Here the biaxial strain in the (100) plane is varied until the calculated volume per atom of CoNiCu (Imm2) lies within 0.03 Å³ of 10.93 Å³. All runs use PBEsol in VASP 6.6.1. Runs are possible only at the following settings: -1.5, 0, +1.5 and +3 %.

At 0 %, the starting point, the result is 10.69 Å³. The value obtained so far is too low. Because stretching a crystal usually gives it more volume, the search moves to +3 %, which gives 11.14 Å³.

The linear estimate from the last two runs is about +1.6 %. Taking the nearest available setting, +1.5 %, the calculation gives 10.91 Å³. With this, the target of 10.93 Å³ is met within the tolerance, and no further runs are needed.